**Finding the strain along [001] under uniaxial stress that gives BeSiN2 (I-42d) its target maximum zone-centre phonon frequency without LO shift**

At which strain along [001] under uniaxial stress does the maximum zone-centre phonon frequency without LO shift of BeSiN2 (I-42d) come to 865 cm⁻¹, within 1 cm⁻¹? We answer this with PBE runs in VASP 6.6.1. The setup allows runs at -1.2, 0, +1.2 and +2.4 % and at no other settings.

We start at 0 % and get 869 cm⁻¹. That is too high, and one run does not show which way to go. A second run at −1.2 % gives 872 cm⁻¹. Drawing a straight line through the last two points puts the target near +1.6 %. At +1.2 %, the nearest option, we obtain 865 cm⁻¹. The result falls within the tolerance, and the search ends.